### Finding the biaxial strain in the (001) plane that gives ZrGeO4 (I4_1/a) the volume per atom we want

We now use UPET and PET-MAD-S 1.6 to find out at what biaxial strain in the (001) plane the volume per atom of ZrGeO4 (I4_1/a) comes to 10.65 Å³, allowing a tolerance of 0.02 Å³. Only the following settings are available for the runs: -1.5, -0.75, 0, +0.75 and +1.5 %.

We begin at 0 %, which gives 10.47 Å³.

At the moment the value is too low. It helps to recall that stretching a crystal usually gives it more volume. Following this, we choose +0.75 %, and the result is 10.56 Å³.

Fitting a straight line to the last two runs puts the target at about +1.50 %. Running at the nearest available setting, +1.5 %, we obtain 10.65 Å³.

This lies within the tolerance, so the search is finished after three runs.